There are 15 crystals of space group R-3 that contain oxygen to choose from. We want one whose elastic constant C44 is 70.6 GPa, within 2.0 GPa, and we calculate one candidate at a time with MACE-MPA-0 in MACE. We start from values found in earlier calculations. The following table gives the formation energy for each candidate.

```
candidate	formation energy (eV/atom)
YScO3	-3.66
La2ZnSiO6	-3.00
Li16Nb2P8O	-0.83
GePbB2O6	-2.10
TaCd2BiO6	-1.87
HfCdB2O6	-2.69
SiPbB2O6	-2.39
La4Zr2HfO12	-3.62
La2TiSnO6	-2.95
Li16Ta2P8O	-0.83
MgZrB2O6	-2.95
MgHfB2O6	-3.01
La6LuYO12	-3.65
MgTiB2O6	-2.84
La4Hf3O12	-3.69
```

We can make use of earlier results for crystals of space group R-3 that contain oxygen. In those, the formation energy and the elastic constant C44 mostly move in opposite directions, so a higher formation energy points to a lower elastic constant C44. We start the search with MgHfB2O6 and obtain 60.0 GPa. That is too low, so next we pick a crystal with a lower formation energy: La6LuYO12, at -3.65 eV/atom. It gives 44.0 GPa. For La6LuYO12 the value went the wrong way, although the rule of thumb said otherwise. The formation energy alone does not decide the outcome, and we continue. We are below the target, so the next crystal should have a lower formation energy. La4Hf3O12 fits, with -3.69 eV/atom, and gives 74.6 GPa. We are above the target, so the next crystal should have a higher formation energy. YScO3 fits, with -3.66 eV/atom, and gives 70.9 GPa. This crystal meets the target of 70.6 GPa. The search took four runs.